**Finding the pressure that sets the mean nearest-neighbour distance of Ga4Sb3As (Cm)**

The question is at which pressure the mean nearest-neighbour distance of Ga4Sb3As (Cm) reaches 2.5355 Å, within 0.0010 Å. Calculations with LDA in SIESTA answer it. Runs are available only at 0, 0.5, 1, 1.5 and 2 GPa.

The first run, at 1.5 GPa, gives 2.5217 Å.

The last result was too low. The next setting was chosen on the side indicated by a known effect. That effect is that pressure usually brings the atoms closer together. With 0.5 GPa, the value is 2.5349 Å. This is within the tolerance of the target, so the search stops.